Which of the crystals of space group P3m1 that contain iodine has the wanted lattice parameter a

I was looking for one among 8 crystals of space group P3m1 that contain iodine with a lattice parameter a of 4.706 Å, to within 0.020 Å. Each candidate was calculated in turn in SIESTA using optB88-vdW. The table below gives the known mean atomic mass of each candidate.

```
candidate	mean atomic mass (u)
Sb2Te2ICl	110.2
Ba3SnI8	128.8
Sr3SnI8	116.4
Ge3SnI8	112.6
Ca3SnI8	104.5
Sc2Te2ICl	84.6
SnPb3I8	146.3
Bi2Te2ICl	139.3
```

In earlier results for crystals of space group P3m1 that contain iodine, the lattice parameter a was mostly larger when the mean atomic mass was higher, which I used to pick the next candidate.

The search began with Sc2Te2ICl, for which I got 4.043 Å.

That was too low, so I took a crystal with a higher mean atomic mass next: Ba3SnI8, with a mean atomic mass of 128.8 u. It gave 4.975 Å.

A straight line through the last two results put the target at a mean atomic mass of about 116.0 u. Of the crystals left, Sr3SnI8 came nearest (116.4 u), and it gave 4.698 Å.

That was within the tolerance of the target, so this crystal was the one I was looking for.